Which of 14 crystals that contain chlorine has a volume per atom of 21.17 Å³, within 1.00 Å³? Candidates are calculated one at a time with PET-OMat-S in UPET 0.3.1.

The mean atomic mass of each candidate is already known and is listed below.

\begin{tabular}{lr}
\hline
candidate & mean atomic mass (u) \\
\hline
Li2HCl (R-3m) & 13 \\
Cs2Cd2I3Cl3 (P-4m2) & 98 \\
Mg4Cd2P2I5Cl (I4/mmm) & 75 \\
Ni3NCl3 (Pm-3m) & 42 \\
Cs2CdCl4 (I4/mmm) & 74 \\
Cs2Sn4Br5Cl5 (Cm) & 82 \\
MgNiAsCl (P-6m2) & 48 \\
Cs2ZrPCl (P-6m2) & 85 \\
In2GeI3Cl3 (R3m) & 88 \\
CsKTaCl6 (F-43m) & 63 \\
BaBi2Cl8 (C2/m) & 76 \\
Cd4Bi6ICl (C2) & 155 \\
CsSnI2Cl (Pmmm) & 108 \\
Sr4H4BrCl3 (I4mm) & 45 \\
\hline
\end{tabular}

Guiding the choice: in earlier results for crystals that contain chlorine, those with a higher mean atomic mass mostly had a larger volume per atom.

The search starts with BaBi2Cl8, whose volume per atom comes out at 26.73 Å³. The result lies above the target, so the search moves to a lower mean atomic mass. MgNiAsCl, at 48 u, gives 21.66 Å³. MgNiAsCl meets the target with 21.66 Å³, after two runs.